**Shear strain between [001] and [100] as a control parameter for the mean nearest-neighbour distance of YClO (P4/nmm)**

Calculations at the PET-MAD-S 1.6 level with UPET were used to find the shear strain between [001] and [100] for which the mean nearest-neighbour distance of YClO (P4/nmm) equals 2.500 Å to within 0.001 Å. Only the settings 0, +1.12, +2.25 and +3.38 % could be sampled in the calculations.

At +1.12 %, a value of 2.512 Å was obtained. A second run at +2.25 % was made to determine the direction, since the first value was too high. It yielded 2.505 Å.

Linear estimation from the last two runs gives approximately +3.1 %. The calculation was therefore performed at +3.38 %, the nearest setting available, and gave 2.498 Å. Although the target of 2.500 Å is bracketed by the results for the neighbouring settings +2.25 % and +3.38 %, both deviate from it by more than the tolerance. The best agreement is found for +3.38 %, with 2.498 Å. By linear interpolation, the target would be reached at roughly +3.1 %.